Finding a crystal with a chosen density among crystals of space group P2

For a set of 15 crystals of space group P2, the task is to find one with a density of 6.13 g/cm³, within 0.20 g/cm³. Candidates are calculated one by one with PET-OMAD-S in UPET 0.3.1. For every candidate, the mean atomic mass is known beforehand, as shown below.

| candidate | mean atomic mass (u) |
|---|---|
| ZnCdW2O8 | 56 |
| TaAl2PO8 | 33 |
| CdHgW2O8 | 67 |
| Hf3WSi5Ge3 | 90 |
| TiTaMoSi6 | 55 |
| Ti3WSi5Ge3 | 57 |
| TaVSi4 | 57 |
| Ge2Sb | 89 |
| Zr3WSi5Ge3 | 68 |
| ZrTaWSi6 | 69 |
| WGePbO6 | 62 |
| SiGeO4 | 27 |
| SiGe3O8 | 31 |
| Hf2Ti2CN | 80 |
| Sc6AlInN8 | 33 |

For crystals of space group P2, earlier results show that a higher mean atomic mass mostly goes with a higher density, and the choice of candidates followed this trend.

Starting with ZrTaWSi6, the calculated density is 7.94 g/cm³. The result is above the target, so we choose a crystal with a lower mean atomic mass, namely TiTaMoSi6 (55 u). It gives 6.61 g/cm³. Because this is too high, we move to a lower mean atomic mass and calculate TaAl2PO8, whose mean atomic mass is 33 u. This gives 6.02 g/cm³. The result matches the target of 6.13 g/cm³ within the tolerance, so this crystal is the one sought.